At which pressure does K2Te (antifluorite) have a volume per atom of 39.6 Å³? We accept a deviation of 0.5 Å³. The calculations use revTPSS in VASP 6.6.1. The available settings are 0, 1.5, 3 and 4.5 GPa. No other values can be used.

The search starts at 0 GPa, with a result of 46.7 Å³. With 3 GPa we get 39.7 Å³. We chose this setting because the last value was too high and pressure lowers the volume per atom. This is within the tolerance, so the search ends.